Finding a target transverse speed of sound among crystals that contain caesium

The runs below search 13 crystals that contain caesium for one whose transverse speed of sound is 2.12 km/s, allowing 0.05 km/s either way. Each run covers one candidate and uses PBEsol in Quantum ESPRESSO 7.5. The table below lists the mean atomic mass of each candidate, which was known before the search began.

| candidate | mean atomic mass (u) |
|---|---|
| Cs2HgS (Heusler) | 125 |
| CsBaH3 (cubic perovskite) | 55 |
| CsSrH3 (cubic perovskite) | 45 |
| CsCaH3 (cubic perovskite) | 35 |
| Cs2ClF (R-3m) | 80 |
| Cs2IBrO6 (Cm) | 57 |
| CsCaF3 (cubic perovskite) | 46 |
| CsF (rock salt) | 76 |
| CsCdF3 (cubic perovskite) | 60 |
| Cs4I3Cl (Im-3m) | 118 |
| CsLaS2 (R-3m) | 84 |
| CsRbBr2 (P4/mmm) | 95 |
| CsRb3F4 (Pm-3m) | 58 |

Among crystals that contain caesium, earlier results suggest that the transverse speed of sound mostly falls as the mean atomic mass rises. The search uses this to choose the next candidate.

CsCaH3 is calculated first, with a result of 2.57 km/s. The last result is too high, so a crystal with a higher mean atomic mass is next: CsCdF3, whose mean atomic mass is 60 u. It gives 2.14 km/s. This crystal meets the target of 2.12 km/s, which ends the search.